Tuning the volume per atom of SrTe (rock salt) through the pressure

We look for the pressure that brings the volume per atom of SrTe (rock salt) to 36.96 Å³ (tolerance 0.09 Å³), calculating with MS2 in VASP. The choice is limited to 0, 0.5, 1 and 2 GPa. Settings in between can't be run.

Run one is at 0 GPa and yields 37.54 Å³. So far the result is too high. We know that pressure lowers the volume per atom. That points to 1 GPa, which gives 36.53 Å³.

A linear estimate from the last two points puts the target near 0.57 GPa. We run the closest available setting, 0.5 GPa, and get 37.01 Å³. That matches 36.96 Å³ within the tolerance, so no more runs are needed.